At what strain along [010] under uniaxial stress does the volume per atom of ZrHfTi2O8 (C222) reach 12.97 Å³, to within 0.01 Å³? We answer this with calculations using PBE in VASP. The setting cannot be varied freely here, because results can be obtained at -3, -1.5, 0, +1.5 and +3 % and at no other values.

Our first run is made at 0 %, and it gives 13.04 Å³. At this stage the value is too high. It is known that stretching a crystal usually gives it more volume, and so the setting -1.5 % should bring the value closer to the target. The run gives 12.96 Å³. This is within the tolerance of the target, so the search ends here.